At which biaxial strain in the (100) plane does the in-plane stress of Pb6Te2SeS3 (C2/m) reach -0.4 GPa, within 0.1 GPa? PBE calculations in the unnamed plane-wave code are used to find out. Runs are restricted to -1, -0.5, +0.5 and +1 %, with no intermediate settings possible.

The first run, at -1 %, gives -0.9 GPa.

The search moves to +0.5 %, because the value is too low and more stretching needs more tensile stress. The result there is 0.4 GPa.

A straight line through the last two runs reaches the target at about -0.42 %. The nearest available setting is -0.5 %, which gives -0.5 GPa.

The tolerance is met, and the search concludes.